Adjusting the thickness of a hydrogen-capped film with (110) faces to obtain a chosen electron affinity for SiGe (zinc blende)

The aim is to find the thickness of a hydrogen-capped film with (110) faces at which the electron affinity of SiGe (zinc blende) reaches 3.338 eV, within 0.020 eV. Calculations with PBEsol in GPAW with local orbitals are used to answer this. All crystals were first relaxed with r2SCAN, and the calculations were then performed on the relaxed structures. Runs can be performed at 3.9, 7.8, 11.7 and 15.7 Å, and at no settings in between.

We start at 15.7 Å, where the calculation yields 3.407 eV. The opening run sat at one end of the available settings, and the value it produced was too high. The remaining candidates all lie on one side, so 7.8 Å comes next. Its result is 3.196 eV. The target falls between the values obtained at 7.8 Å and 15.7 Å. A run at 11.7 Å, which lies between them, gives 3.346 eV. This is within the tolerance of the target, so the search ends here.